InN (wurtzite): biaxial strain in the (0001) plane required for a given volume per atom

Task: find the biaxial strain in the (0001) plane at which InN (wurtzite) has a volume per atom of 16.50 Å³ (tolerance 0.04 Å³). Method: revPBE+D3(BJ), in VASP 6.6.1. Runs can be made only at 0, +1.5, +3 and +4.5 %.

At +3 %, the first run gives 16.28 Å³. Result so far: too low. Known relation: stretching a crystal usually gives it more volume. Next setting accordingly: +4.5 %. Value: 16.52 Å³. That meets the target of 16.50 Å³ within the tolerance, so no further run is needed. For exactly 16.50 Å³, interpolation between runs points to about +4.38 %.